At what biaxial strain in the (010) plane does IrRuO4 (Cmmm) reach a density of 9.76 g/cm³, to within 0.02 g/cm³? I run r2SCAN calculations in GPAW 26.7.0 to answer that. The available runs cover -2.4, -1.6, -0.8 and 0 %, with nothing in between.

The first result, at −1.6 %, is 9.69 g/cm³. The value so far is too low. Since stretching a crystal usually lowers its density, I move to −2.4 %, which gives 9.81 g/cm³. Although 9.76 g/cm³ falls between the results for the neighbouring settings −2.4 % and −1.6 %, neither of them comes within the tolerance, so the search ends without a match. Of the two, −2.4 % comes closest with 9.81 g/cm³, and interpolating linearly between them puts the target near −2.07 %.